## Screening crystals that contain cadmium by formation energy

To find which of 14 crystals that contain cadmium reaches a formation energy of −0.684 eV/atom (within 0.050 eV/atom), I calculated candidates one after the other using PBE in VASP 6.6.1. The table below collects the mean nearest-neighbour distance of the candidates from earlier calculations.

```
candidate       structure  mean nearest-neighbour distance (Å)
Mg2ZnCd2Hg3Te8         Cm                                 2.80
Be2Cd3S5              R3m                                 2.29
Mg3Cd3SeS5           P31m                                 2.51
Mg2Cd3HgTe6            Cm                                 2.84
V3Cd8Pd            P4/mmm                                 2.98
Zn3Cd4Se7            Imm2                                 2.56
Li2Cd4NiPt           R-3m                                 2.75
CdSe             wurtzite                                 2.68
CdAg2Sn              P3m1                                 2.95
CdZnS2               R-3m                                 2.62
CdPbF4               R-3m                                 2.41
CdNiAu3Se4          P-43m                                 2.56
CrCdO2               Cmmm                                 2.09
ZnCdSn2Sb4            I-4                                 2.75
```

For crystals that contain cadmium, previous results suggest that the mean nearest-neighbour distance and the formation energy mostly rise together. Candidates with a larger mean nearest-neighbour distance should therefore have a higher formation energy, and I chose on that basis.

The first candidate was CdSe, and its formation energy came out as −0.622 eV/atom.

The value was above the target. Going to a smaller mean nearest-neighbour distance meant CdZnS2, at 2.62 Å, which gave −0.477 eV/atom.

The result for CdZnS2 moved away from the target, against the rule of thumb, so the mean nearest-neighbour distance is clearly not all that counts. Since the result was too high, I moved to a crystal with a smaller mean nearest-neighbour distance, Zn3Cd4Se7 (2.56 Å), and got −0.643 eV/atom.

Since this is within the tolerance, this crystal is the answer, found after three runs.